**TaNbN2 (Imm2): finding the thickness of a film with (100) faces that gives the wanted mean nearest-neighbour distance**

This report tracks a search: we vary the thickness of a film with (100) faces for TaNbN2 (Imm2) until its mean nearest-neighbour distance reaches 2.095 Å within 0.002 Å, calculating with PBEsol in VASP. At present the workflow accepts just the settings 4.4, 5.9, 7.3 and 8.8 Å.

We begin with a run at 7.3 Å, which gives 2.130 Å. We are above the target, but one result cannot show the direction. A second run at 5.9 Å gives 2.100 Å. We keep the direction and extend the step to 4.4 Å. The result is 2.094 Å. With 2.094 Å at 4.4 Å, we reach the target after three runs.